The task is to find which of 11 crystals of four elements has a maximum zone-centre phonon frequency without LO shift of 167.59 cm⁻¹, within 20.00 cm⁻¹. The maximum zone-centre phonon frequency without LO shift is calculated for one candidate at a time, with PBEsol in VASP 6.6.1.

Each candidate has already had its bulk modulus calculated, and these earlier results are summarised below.

| candidate | structure | bulk modulus (GPa) |
|---|---|---|
| Hf2SiGeO8 | P2/m | 240.93 |
| Cd6TeSe3S2 | P31m | 53.04 |
| In3CuP2Te2 | P-4m2 | 57.74 |
| Zr2Nb2CN | P4mm | 195.62 |
| ZnCdHgTe3 | Imm2 | 44.34 |
| Zn2HgTe2Se | Imm2 | 51.01 |
| Ca3Ag3AsP2 | P-6 | 75.02 |
| AlGaIn4N6 | P3m1 | 149.26 |
| Cs2VPbI6 | Fm-3m | 21.82 |
| MgCdPb2P4 | I-4 | 55.01 |
| CaYAsS | P4/mmm | 71.57 |

To decide which candidate to try, we rely on earlier results for crystals of four elements, in which those with a higher bulk modulus mostly also have a higher maximum zone-centre phonon frequency without LO shift.

We start with Zr2Nb2CN and obtain a maximum zone-centre phonon frequency without LO shift of 563.31 cm⁻¹.

The value is too high. A lower bulk modulus should help, so we take Ca3Ag3AsP2, whose bulk modulus is 75.02 GPa, and obtain 260.01 cm⁻¹.

Drawing a straight line through the last two results, we expect the target near a bulk modulus of 38.27 GPa. The closest remaining candidate is ZnCdHgTe3 (44.34 GPa), which yields 171.69 cm⁻¹.

This is the crystal we were looking for, so the search ends here after three runs.